**Search for the pressure that gives FePd (P4/mmm) the wanted volume per atom**

Using VASP 6.6.1 with PBEsol, a series of runs for FePd (P4/mmm) was made to locate the pressure that gives a volume per atom of 12.56 Å³ to within 0.03 Å³. Only the settings 0, 2.5, 5, 7.5 and 10 GPa were accessible in the calculations.

The search begins at 0 GPa, where the result is 13.16 Å³. Given that pressure lowers the volume per atom, and that the value so far is too high, the next setting is 2.5 GPa. It gives 13.00 Å³. The linear estimate based on the last two runs is about 9.4 GPa. Running at the nearest available setting, 10 GPa, yields 12.58 Å³. Since this is within the tolerance, no further runs are needed, and the search is complete after three runs.